# The volume per atom of GaInAsP (R3m) as a function of biaxial strain in the (0001) plane

I now ask what biaxial strain in the (0001) plane brings the volume per atom of GaInAsP (R3m) to 25.689 Å³, allowing a tolerance of 0.060 Å³. To find out, I carried out a series of PBE calculations in VASP 6.6.1. The available data are limited to the settings -1.5, -0.75, 0, +0.75 and +1.5 %.

At 0 %, the starting point, the result is 25.094 Å³. The search has so far produced a value that is too low. As stretching a crystal usually gives it more volume, the setting to try next is +1.5 %. Its result is 25.670 Å³. That is close enough to 25.689 Å³, and the search is complete.